### A target electron affinity among films that contain manganese

Which of 9 films that contain manganese has an electron affinity of 4.37 eV, within 0.08 eV? We answer this one candidate at a time. Each calculation uses PBE in Quantum ESPRESSO. The mean nearest-neighbour distance of every candidate is known from earlier calculations. It is shown below.

| candidate | crystal structure | film | mean nearest-neighbour distance (Å) |
|---|---|---|---|
| V2Mn2O7(110) | C2/m | 15.3 Å | 1.80 |
| NbMnO4(100) | I-4m2 | 3.9 Å | 1.86 |
| CaMnO3(100) | Pnma | 5.4 Å | 1.90 |
| MnCdS2(100) | Pmn2_1 | 8.2 Å | 2.40 |
| Sr3Mn2O5(001) | – | 13 Å, Mn at the surface | 2.29 |
| BaMnO3(11-20) | P6_3/mmc | 5.8 Å | 2.04 |
| MnPBr(100) | Pca2_1 | 11.7 Å | 2.31 |
| KMnS2(001) | C2/c | 4.9 Å | 2.52 |
| Na2MnCl4(010) | Pbam | 12.0 Å | 2.59 |

The choice rests on earlier results for films that contain manganese. There, a larger mean nearest-neighbour distance mostly comes with a smaller electron affinity.

1. NbMnO4(100) is calculated first. Its electron affinity is 5.52 eV.
2. The result lies above the target. So we move to a larger mean nearest-neighbour distance. Sr3Mn2O5(001), with 2.29 Å, gives 4.43 eV.

This crystal fits. The search is complete after two runs.